The question for InP (zinc blende) is which strain along [001] under uniaxial stress gives a transverse strain of 1.3 % within 0.1 %. Runs with CHGNet 0.3.0 in the chgnet package settle it. Runs are possible only at -3, -1.5, +1.5 and +3 %, so the answer is limited to these settings.

A first run at -1.5 % yields 0.7 %. So far the result is too low. It is known that a crystal that is stretched in one direction usually shrinks across it. This points to -3 % as the next setting, which yields 1.3 %. This is within the tolerance, so the search stops here.